### Choice of pressure for a target lattice parameter a in In2SbAs (P-4m2)

The task in this entry is to find the pressure at which the lattice parameter a of In2SbAs (P-4m2) comes to 4.421 Å, with a tolerance of 0.008 Å. I use PBE in Quantum ESPRESSO 7.5. I can only run calculations at the following settings: 0, 2, 4 and 6 GPa.

I start at 6 GPa and obtain 4.374 Å. So far the result is too low. It is known that pressure usually shortens the lattice parameters. This points me to 2 GPa, and that run gives 4.472 Å.

A linear estimate from the last two runs puts the target near 4.1 GPa. I run at 4 GPa, the closest available setting, and get 4.419 Å. This result lies close enough to 4.421 Å, and the search ends after three runs.